For Zr (hcp), the biaxial strain in the plane normal to [001] is sought that yields a volume per atom of 23.29 Å³, with a tolerance of 0.04 Å³. Answers are obtained from PBE calculations carried out with the unnamed code. The available runs are restricted to settings of -3.31, -0.4, 0, +0.29, +0.56 and +3.09 %.

We begin at 0 %, which gives 23.41 Å³. The current value is too high. As stretching a crystal usually gives it more volume, the appropriate next setting is −0.4 %, for which the calculation returned 23.30 Å³. This falls within the tolerance, and the search is accordingly concluded.